# Finding the biaxial strain in the (001) plane at which WMoO6 (P4/mmm) reaches a target mean nearest-neighbour distance

The task is to find the biaxial strain in the (001) plane at which WMoO6 (P4/mmm) has a mean nearest-neighbour distance of 1.904 Å, to within 0.001 Å. Calculations with r2SCAN, performed in the unnamed plane-wave code, provide the answer. Runs are available at 0, +0.5, +1 and +1.5 % and at no other settings.

A first calculation is made at +1.5 %. The result is 1.908 Å. The value obtained so far is too high. Since stretching a crystal usually moves its atoms apart, the next run uses +1 %, which gives 1.904 Å. With this value the target of 1.904 Å is met within the tolerance, and the search is finished.